I looked for a formation energy of -2.06 eV/atom, within 0.10 eV/atom, among 11 crystals of three elements. Each candidate was calculated in turn, using PBE+U in VASP. For guidance I used the mean atomic mass, which is known for all of them:

<table>
<tr><th>candidate</th><th>structure</th><th>mean atomic mass (u)</th></tr>
<tr><td>Li3VF7</td><td>R3m</td><td>18.6</td></tr>
<tr><td>Sr2Cr2O5</td><td>Pbam</td><td>39.9</td></tr>
<tr><td>MnRh3O6</td><td>Cmmm</td><td>46.0</td></tr>
<tr><td>GdRuB4</td><td>Pbam</td><td>50.3</td></tr>
<tr><td>Eu3Zn5Fe</td><td>R-3</td><td>93.2</td></tr>
<tr><td>V4Pb4O13</td><td>P1</td><td>59.1</td></tr>
<tr><td>V3Ge2O8</td><td>P2_1/c</td><td>32.8</td></tr>
<tr><td>Eu4Al2Si3</td><td>P6_3/mmc</td><td>82.9</td></tr>
<tr><td>Gd2MoC2</td><td>Pnma</td><td>86.9</td></tr>
<tr><td>Cr2Pb3O7</td><td>Cmc2_1</td><td>69.8</td></tr>
<tr><td>V2S2O11</td><td>C2/c</td><td>22.8</td></tr>
</table>

The choice follows a trend seen for crystals of three elements: where the mean atomic mass is higher, the formation energy is mostly higher too.

GdRuB4 came first, with a result of -0.58 eV/atom. The result was above the target. So I went to a lower mean atomic mass and chose V2S2O11 (22.8 u). That gave -2.00 eV/atom. That matches -2.06 eV/atom within the tolerance. This is the one. It took two runs.